The task is to find the biaxial strain in the (0001) plane at which the mean nearest-neighbour distance of SiC (P6_3mc) reaches 1.895 Å, within 0.001 Å. This is answered by calculations with AM05 in ABINIT 10.8.3. Runs are possible at 0, +1.5, +3 and +4.5 %, and at no intermediate or other setting.

A first run is made at 0 %. It gives 1.882 Å. With the value too low, the choice of the next setting follows from physics: stretching a crystal usually moves its atoms apart. The run at +1.5 % gives 1.893 Å. The direction was correct but the step was insufficient. At +3 %, further along, the result is 1.895 Å. The result agrees with the target of 1.895 Å within the tolerance, so the search is complete after three runs.